Using PET-OMAD-S in UPET 0.3.1, we calculate the maximum zone-centre phonon frequency without LO shift of 10 crystals that contain copper one by one until one reaches 313 cm⁻¹, within 5 cm⁻¹. For all candidates the mean atomic mass is known beforehand. The table below gives it.

| candidate | mean atomic mass (u) |
|---|---|
| Cu2Sb (P4/nmm) | 83 |
| NiCu2 (fluorite) | 62 |
| Zn2AlCuS4 (I-42m) | 44 |
| Cu5PdSn6 (P-3m1) | 95 |
| HfAlCu2 (Heusler) | 83 |
| MgCu2 (cubic Laves) | 50 |
| SrCu2Se2 (I4/mmm) | 75 |
| Zr2Cu (I4/mmm) | 82 |
| CuAg11Sn4 (Fmm2) | 108 |
| InCuSe2 (P3m1) | 84 |

To choose among the candidates, we use what earlier results for crystals that contain copper show: a higher mean atomic mass mostly comes with a lower maximum zone-centre phonon frequency without LO shift.

The first candidate is CuAg11Sn4, with a maximum zone-centre phonon frequency without LO shift of 169 cm⁻¹. Since the result lies below the target, we turn to a crystal with a lower mean atomic mass. This is SrCu2Se2, at 75 u, and it gives 180 cm⁻¹. That is too low, so the next candidate has a lower mean atomic mass: Zn2AlCuS4, with 44 u. It gives 426 cm⁻¹. A linear estimate from the last two results places the target near a mean atomic mass of 58 u. The closest remaining candidate is NiCu2, at 62 u. It gives 268 cm⁻¹. Joining the last two results by a straight line, the target falls at a mean atomic mass of roughly 57 u. Among those left, MgCu2 with 50 u is nearest, and its result is 306 cm⁻¹. After five runs, the search ends without a match. The results so far and the rule that guided the search place the wanted crystal at a mean atomic mass between 44 u and 50 u, yet none of the untried candidates falls in that range. The closest result was that of MgCu2, at 306 cm⁻¹.